**Matching a target band gap within a set of crystals that contain indium**

Out of 10 crystals that contain indium, which one has a band gap of 0.20 eV, to within 0.02 eV? I calculated the candidates one by one with PBEsol+D3(BJ) in SIESTA 5.4.2. Before these calculations, the structures had been relaxed with a different method, r2SCAN+D3(BJ). As a guide, the mean atomic mass of all candidates is listed here.

```
candidate   structure  mean atomic mass (u)
In4TeSe2S        P3m1                  97.1
In2SeS             Cm                  85.2
GaInSe2         P-6m2                  85.6
AlIn7Se8           Cm                  91.4
Ga7InSe7S        P3m1                  74.2
InSe         P6_3/mmc                  96.9
In4Se3S            Pm                  91.0
In2TeSe           R3m                 109.1
InBi3S6           R3m                  93.4
GaIn3Se2S2        R3m                  79.5
```

Earlier results for crystals that contain indium suggest that a higher mean atomic mass usually goes with a smaller band gap, and we use that to guide the choice.

1. I started with AlIn7Se8, whose band gap comes out as 0.53 eV.
2. That is too high, so the next candidate should have a higher mean atomic mass: InSe, with 96.9 u. It gives 0.37 eV.
3. This is too high. Going to a higher mean atomic mass leads to In4TeSe2S, at 97.1 u, which gives 0.27 eV.
4. The value is above the target. A crystal with a higher mean atomic mass is needed, so I took In2TeSe (mean atomic mass of 109.1 u), and it gives 0.21 eV.

That is within tolerance, so this crystal is the answer to the search.